For Ti2SnPb3O9 (P4mm) I look for the biaxial strain in the (001) plane that brings the density to 8.420 g/cm³ within 0.010 g/cm³. The runs are PBEsol calculations done in VASP. Calculations can be done at -2.4, -1.6, -0.8 and 0 % and at no other settings.

The run at -2.4 % comes first and gives 8.131 g/cm³. I began at an extreme setting, and the value came out too low. That leaves the settings on a single side, and of these I take -0.8 % next. The result is 8.354 g/cm³.

A linear estimate from the last two runs puts the target near -0.33 %. I run at 0 %, the closest available setting, and get 8.420 g/cm³. This is within the tolerance, so I stop here.

I list all runs described above in the order in which I made them.

```json
[
  {"strain (%)": -2.4, "density (g/cm³)": 8.131},
  {"strain (%)": -0.8, "density (g/cm³)": 8.354},
  {"strain (%)": 0, "density (g/cm³)": 8.420}
]
```